Among 13 crystals of space group Cm, I searched for one with a volume per atom within 0.800 Å³ of 26.360 Å³, calculating the candidates one at a time with PET-OMAD-S+D3(BJ) in UPET 0.3.1. The known mean atomic mass of the candidates is as follows.

| candidate | mean atomic mass (u) |
|---|---|
| ScAl4InN6 | 29 |
| Y2ScAlN4 | 38 |
| SiGeN2O | 29 |
| In8Se5S3 | 88 |
| Al3GaB2N6 | 21 |
| Al2GaIn3Sb6 | 100 |
| In6SbAsP4 | 84 |
| Sc3AlInN5 | 35 |
| WMoS4 | 68 |
| GaInBN3 | 40 |
| ZnCd3HgTe5 | 124 |
| AlB5P3N3 | 18 |
| Bi3SbTe6 | 151 |

I relied on a trend seen in earlier results for crystals of space group Cm: where the mean atomic mass is higher, the volume per atom is mostly larger as well.

I started with GaInBN3, which gives 10.203 Å³. The result lies below the target, so the next candidate was ZnCd3HgTe5, with a higher mean atomic mass of 124 u. Its result is 31.728 Å³. A straight line through the last two results puts the target at a mean atomic mass of about 103 u. Of the remaining candidates, Al2GaIn3Sb6 comes nearest, at 100 u. It gives 30.547 Å³. Since the result is too high, the next candidate has a lower mean atomic mass. I chose In8Se5S3 (88 u), which gives 26.338 Å³. This is the crystal sought, with a value that matches 26.360 Å³ within the tolerance.